# Share of Y replaced by Zr required for a target lattice parameter a in YN (rock salt)

For YN (rock salt), runs with PBEsol in VASP 6.6.1 were used to locate the share of Y replaced by Zr that gives a lattice parameter a of 4.8309 Å ± 0.0040 Å. Results exist for the settings 0, 6.25, 12.5 and 25 % only. Intermediate settings were not computed.

At 0 %, the initial calculation yields 4.8552 Å. A value that is too high at the outermost setting leaves only one direction open. This was the outcome of the first run, and the search continued with 6.25 %, which gave 4.8299 Å.

As the result falls within the tolerance, the search is complete. An interpolation between the runs places the exact value of 4.8309 Å near 6.00 %.